This brief looks for the biaxial strain in the (100) plane at which WMoS4 (Cm) has a minimum direct gap of 1.43 eV, to within 0.01 eV. The calculations use PBE and are run with CP2K. These calculations start from structures that had already been relaxed with r2SCAN+D3(BJ). For reference, the available settings are -3.6, -2.4, -1.2 and 0 %, and no others.

The search starts at 0 %, with a result of 1.26 eV. Since the first run already used the outermost setting and fell short, only one side of the range is left to try. With −1.2 %, the value comes out at 1.33 eV. A straight line through the last two runs reaches the target at about −2.9 %. The nearest available setting is −2.4 %, which gives 1.39 eV. The last two points define a straight line that meets the target at about −3.2 %. At −3.6 %, the closest available setting, the value is 1.43 eV. After four runs, the answer is −3.6 %, where the value is 1.43 eV, in agreement with the target of 1.43 eV.